Target: an ionisation energy of 5.04 eV within 0.07 eV, among 12 films with (11-20) faces. Each candidate is calculated in turn with PW91 in SIESTA 5.4.2. Earlier calculations give the band gap of each candidate:

| candidate | crystal structure | film | band gap (eV) |
|---|---|---|---|
| MgSe(11-20) | wurtzite | 4.2 Å | 3.21 |
| Si(11-20) | P6_3/mmc | 7.6 Å, H-capped | 1.76 |
| SiPbC2(11-20) | P3m1 | 5.1 Å | 0.32 |
| SiGe2Pb3(11-20) | P3m1 | 4.5 Å | 0.38 |
| CdHgTeSe(11-20) | R3m | 6.8 Å | 1.27 |
| CuCl(11-20) | wurtzite | 5.7 Å | 2.19 |
| In2PN(11-20) | P3m1 | 7.8 Å | 0.71 |
| Mg2TeS(11-20) | – | 9 Å, S at the surface | 2.75 |
| Mg2TeSe(11-20) | – | 9 Å, Se at the surface | 2.71 |
| MgZnSe2(11-20) | – | 8 Å, Se at the surface | 2.32 |
| Al2PN(11-20) | R3m | 3.4 Å | 2.74 |
| LaCuNCl(11-20) | R3m | 8.0 Å | 1.90 |

For films with (11-20) faces, earlier results link a larger band gap mostly to a higher ionisation energy. The choice of candidates follows this.

CuCl(11-20) first. Its ionisation energy comes out as 5.56 eV. The result is too high, which points to a smaller band gap. The next candidate is therefore Si(11-20), with a band gap of 1.76 eV, and it gives 5.04 eV. Close enough to 5.04 eV, so this is the crystal sought.